We searched among 9 crystals that contain hafnium for one with a density of 13.015 g/cm³, within 0.300 g/cm³, calculating the density with BLYP in Quantum ESPRESSO 7.5 for one candidate at a time.

As a guide to the search, the table below lists the mean atomic mass of each candidate, which is already known.

```
candidate   structure  mean atomic mass (u)
HfN         rock salt                  96.2
Mg2HfTiO6       Fm-3m                  37.1
HfRu        CsCl type                 139.8
HfSiO4           Cmmm                  45.1
HfTi2CN2        P-3m1                  52.4
HfNbO4          P-4m2                  55.9
BaSrHf2O6       I-42m                  67.8
BaSrZrHfO6        I-4                  59.1
HfTiO4          P-4m2                  48.4
```

Since earlier results for crystals that contain hafnium show that a higher density is mostly found where the mean atomic mass is higher, the search was directed accordingly.

We began with Mg2HfTiO6, for which the calculation yields 4.852 g/cm³.

The value falls short of the target, and we therefore selected HfRu, whose mean atomic mass of 139.8 u is higher. Its calculation gives 13.102 g/cm³.

Its value matches the target of 13.015 g/cm³ within the tolerance, so this is the crystal that was sought.